## Zr2VRu3Si3 (Amm2): mean nearest-neighbour distance against biaxial strain in the (001) plane

Target: mean nearest-neighbour distance of Zr2VRu3Si3 (Amm2) at 2.528 Å ± 0.001 Å. Variable: biaxial strain in the (001) plane. Method MACE-MPA-0, program MACE. Runs are available only at -2.4, -1.2, 0, +1.2 and +2.4 %.

Initial setting 0 %, result 2.530 Å. The result is too high, and stretching a crystal usually moves its atoms apart. That points to −2.4 %, which was run next and gives 2.518 Å. The results at −2.4 % and 0 % enclose the target, so −1.2 % is next. Result: 2.524 Å. The two neighbouring settings −1.2 % and 0 % bracket the target of 2.528 Å, yet both results are outside the tolerance, so the search stops here. Nearest result: 2.530 Å, for 0 %. Linear estimate of where the target would be reached: −0.4 %.